We determine the biaxial strain in the (0001) plane for which the density of Zn2GeSnO6 (R3) equals 6.757 g/cm³ within 0.020 g/cm³, and we do so by running PBE calculations in VASP 6.6.1. Only the settings -4.5, -3, -1.5 and 0 % are open to us for calculations.

The first run, at 0 %, gives 6.403 g/cm³.
So far the result is too low. We know that stretching a crystal usually lowers its density. This points to -3 %, which yields 6.631 g/cm³.
The last two runs suggest, by a straight line, that the target lies at about -4.7 %. We therefore run at -4.5 %, the closest available choice, and get 6.747 g/cm³.
The result falls within the tolerance, so no further run is needed.